At what biaxial strain in the (010) plane does the mean nearest-neighbour distance of In4AsP3 (Cm) come to 2.558 Å within 0.001 Å? I determined this with PET-OMAD-S calculations in UPET. The available runs cover -1, -0.5, 0, +0.5 and +1 % and nothing in between.

At 0 % the result is 2.554 Å. With the value too low, I used what is known from physics: stretching a crystal usually moves its atoms apart. That pointed me to +1 %, and the run gave 2.566 Å. Drawing a straight line through the last two results puts the target at about +0.33 %. At +0.5 %, the nearest setting I can use, the result is 2.560 Å. No available setting hits the target of 2.558 Å within the tolerance. It lies between the results of 0 % and +0.5 %, which are next to each other. Of these two, +0.5 % comes closest, giving 2.560 Å. By a straight line between them, the target would be reached at about +0.33 %.